Which of 11 crystals that contain tungsten has a formation energy of -0.46 eV/atom within 0.08 eV/atom? The formation energy is calculated with PBE in the unnamed plane-wave code, one candidate at a time. The table gives the known mean atomic mass of each candidate.

| candidate | mean atomic mass (u) |
|---|---|
| WMoO6 (P4/n) | 46.97 |
| Pt3W (I4/mmm) | 192.27 |
| HfVWC3 (P-3m1) | 74.88 |
| YbWSnO6 (P4mm) | 63.51 |
| Li6WSiS8 (P-42m) | 31.88 |
| CrW2O9 (Cmmm) | 46.97 |
| WMoSe6 (P4/mmm) | 94.20 |
| HfW3O8 (P2/m) | 71.50 |
| WMoN2 (P6_3/mmc) | 76.95 |
| AlWN2 (P3m1) | 59.71 |
| Zr2WMoSi4Ge4 (Pmc2_1) | 72.09 |

Among crystals that contain tungsten, a higher mean atomic mass has mostly gone with a higher formation energy in earlier results. The choice is guided by this.

1. The first candidate, WMoO6, gives -2.04 eV/atom.
2. Too low. The next candidate has a higher mean atomic mass: WMoSe6, at 94.20 u, gives 0.17 eV/atom.
3. The straight line through the last two results reaches the target near a mean atomic mass of 80.74 u. The nearest candidate left is WMoN2 (76.95 u), with -0.25 eV/atom.
4. Linearly, the last two results point to a mean atomic mass of about 68.33 u. Among the remaining candidates, HfW3O8 (71.50 u) is closest. It gives -2.12 eV/atom.
5. Being too low, the result calls for a higher mean atomic mass. HfVWC3, with 74.88 u, gives -0.42 eV/atom.

It is thus the crystal sought, identified after five runs.